**Which of the crystals that contain magnesium meets a target mean nearest-neighbour distance?**

From a pool of 11 crystals that contain magnesium, one candidate at a time is calculated with PBE+D3(BJ) in VASP, with the goal of finding a mean nearest-neighbour distance of 2.295 Å to within 0.030 Å.

Known values of the mean atomic mass for all candidates are summarised as follows.

| candidate | mean atomic mass (u) |
|---|---|
| MgSn2O3 (Cmc2_1) | 52 |
| SrMg3O4 (Pm-3m) | 28 |
| Mg2ZnCdO4 (P4/mmm) | 36 |
| Mg2CdPb (F-43m) | 92 |
| MgCrPCl (R3m) | 36 |
| MgF2 (rutile) | 21 |
| Mg3CdO4 (P4mm) | 31 |
| LiMgF3 (cubic perovskite) | 18 |
| MgGeO2 (P4mm) | 32 |
| Mg2SbSe2 (P6_3/mmc) | 66 |
| Mg3Te2Se (P3m1) | 68 |

The choice of candidates is guided by the observation, from earlier results for crystals that contain magnesium, that a higher mean atomic mass tends to coincide with a larger mean nearest-neighbour distance. Mg2CdPb is calculated first and gives 3.144 Å. As this exceeds the target, a crystal with a lower mean atomic mass is chosen next: MgCrPCl, with 36 u, which gives 2.489 Å. A straight line through the last two results places the target at a mean atomic mass of about 19 u. Of the remaining candidates, LiMgF3 (18 u) comes closest and gives 2.098 Å. A linear estimate from the last two results suggests that the target corresponds to a mean atomic mass near 27 u. The nearest remaining candidate is SrMg3O4, with 28 u, which yields 2.283 Å. The result agrees with 2.295 Å within the tolerance, so this crystal is the one sought.